This search looked for a crystal among 10 crystals of three elements whose mean nearest-neighbour distance was 2.6691 Å to within 0.0300 Å. Each candidate was calculated separately with PBEsol in GPAW 26.7.0. The table below gives the known mean atomic mass of each candidate.

```
candidate         structure  mean atomic mass (u)
RbMnH3     cubic perovskite                 28.69
Li3TlSe3              Pm-3m                 66.02
Fe2AsBr               P-6m2                 66.63
Zr3HfSe8              I-42m                 90.33
KTlBr2                P-3m1                100.82
In2Cu9Sn              P-3m1                 76.69
Ag4TeS5                I4/m                 71.94
Ba3LaPb2               Immm                160.88
Sr3CaSi8               C222                 43.97
CsAuSe                 Cmcm                136.28
```

The choice was guided by earlier results for crystals of three elements: in most of them, a higher mean atomic mass came with a larger mean nearest-neighbour distance. The first calculation, for Ba3LaPb2, gave 3.4841 Å. The value was too high. The search moved to a lower mean atomic mass with In2Cu9Sn (76.69 u), which gave 2.6764 Å. Its result lay close enough to the target of 2.6691 Å, so this was the crystal that was looked for.